**A search of crystals that contain cadmium for a given formation energy**

Which of 10 crystals that contain cadmium reaches a formation energy of -0.463 eV/atom, within 0.070 eV/atom? Candidates are calculated one after another with r2SCAN in VASP. Earlier calculations provide the following mean nearest-neighbour distances for the candidates.

\begin{tabular}{lrr}
\hline
candidate & structure & mean nearest-neighbour distance (Å) \\
\hline
MgCd3O4 & Pm & 2.10 \\
ZnCd3TeSe3 & Amm2 & 2.58 \\
Zn3CdSe3S & R3m & 2.42 \\
Ca3CdC4O12 & P-1 & 1.50 \\
CdSnS2 & P4/mmm & 2.81 \\
Cd12Te2SeS9 & P31m & 2.57 \\
ZnCdTe2 & P4/mmm & 2.96 \\
Zn7CdO8 & P3m1 & 1.98 \\
Cd2HgTe2Se & I-4m2 & 2.76 \\
Sr2CdWO6 & Imm2 & 2.11 \\
\hline
\end{tabular}

For crystals that contain cadmium, earlier results link a larger mean nearest-neighbour distance to a higher formation energy in most cases. This trend guides which candidate comes next.

1. The search starts with Ca3CdC4O12: formation energy is -2.208 eV/atom.
2. The value is too low. Cd12Te2SeS9, whose mean nearest-neighbour distance is larger at 2.57 Å, gives -0.728 eV/atom.
3. Linear estimate: mean nearest-neighbour distance near 2.76 Å. The nearest remaining candidate, Cd2HgTe2Se at 2.76 Å, gives -0.487 eV/atom.

The result lies within the tolerance, so the search stops at this crystal.